Problem: which of 10 crystals of space group P1 has an effective electron mass of 1.48 mₑ, within 0.05 mₑ? The effective electron mass is calculated for one candidate at a time with r2SCAN+D3(BJ) in GPAW 26.7.0. Here are the candidates together with their band gap, taken from earlier calculations.

| candidate | band gap (eV) |
|---|---|
| GeSn3Se4S4 | 1.9 |
| Se5S | 1.2 |
| H2SO3 | 5.8 |
| H2SeO3 | 4.8 |
| In4SeS3 | 1.5 |
| GaIn2Se3 | 1.0 |
| TeH2O3 | 3.9 |
| Be4I5Br3 | 4.7 |
| Ge3SnSe4S4 | 1.8 |
| Na6B2Se5S | 2.5 |

For crystals of space group P1, a larger band gap mostly goes with a larger effective electron mass, as earlier results show. We use this to choose. We begin with H2SeO3 and obtain 1.16 mₑ. Too low, then. Next is H2SO3, whose band gap of 5.8 eV is larger, and it yields 1.47 mₑ. With this crystal the search ends after two runs.